### Matching a required surface energy within a set of films with (10-10) faces

Calculations with Stillinger-Weber in LAMMPS were run on one candidate at a time to find which of 13 films with (10-10) faces had a surface energy of 1.02 J/m², within 0.02 J/m².

The following values of mean nearest-neighbour distance, one per candidate, came from earlier calculations.

| candidate | crystal structure | film | mean nearest-neighbour distance (Å) |
|---|---|---|---|
| HgS(10-10) | wurtzite | 14.4 Å | 2.5360 |
| Zn2SeS(10-10) | P6_3mc | 10.3 Å | 2.3811 |
| Zn3Se2S(10-10) | P6_3mc | 10.3 Å | 2.4029 |
| ZnTe(10-10) | wurtzite | 11.3 Å | 2.6421 |
| ZnS(10-10) | wurtzite | 13.1 Å | 2.3394 |
| ZnSe(10-10) | wurtzite | 14.0 Å | 2.4543 |
| GaN(10-10) | wurtzite | 11.2 Å | 1.9536 |
| HgSe(10-10) | wurtzite | 15.1 Å | 2.6338 |
| CdTe(10-10) | wurtzite | 16.2 Å | 2.8171 |
| Zn2CdHg3Se3S3(10-10) | P31m | 6.2 Å | 2.4549 |
| Cd6TeSe2S3(10-10) | P31m | 19.5 Å | 2.5642 |
| CdS(10-10) | P6_3mc | 10.9 Å | 2.5265 |
| CdSe(10-10) | wurtzite | 15.2 Å | 2.6194 |

Candidates were picked using a trend seen in earlier results for films with (10-10) faces, where those with a larger mean nearest-neighbour distance mostly showed a lower surface energy. Starting with Zn3Se2S(10-10), the result was 0.87 J/m². To bring the value up toward the target, Zn2SeS(10-10) was taken next for its smaller mean nearest-neighbour distance of 2.3811 Å. The result was 0.90 J/m². Being too low, the value called for a crystal with a smaller mean nearest-neighbour distance. ZnS(10-10), at 2.3394 Å, was chosen and gave 1.03 J/m². The candidate ZnS(10-10) gave 1.03 J/m², which met the target, and the search stopped after three runs.